We sought the shear strain between [1-100] and [11-20] at which SnGeSiC (R3m) had a mean nearest-neighbour distance of 2.0896 Å, within 0.0004 Å, and answered the question with PET-OMAD-S in UPET 0.3.1. Only the settings 0, +1.5, +3 and +4.5 % were open to calculation.

At +3 %, the first calculation yielded 2.0838 Å. The value was too low. Since one run alone did not indicate the direction, a second one followed at +4.5 %, giving 2.0807 Å. A straight line through the last two runs reached the target at about +0.2 %. The nearest available setting was 0 %, which gave 2.0897 Å. The result was therefore close enough to the target of 2.0896 Å, and no further runs were made.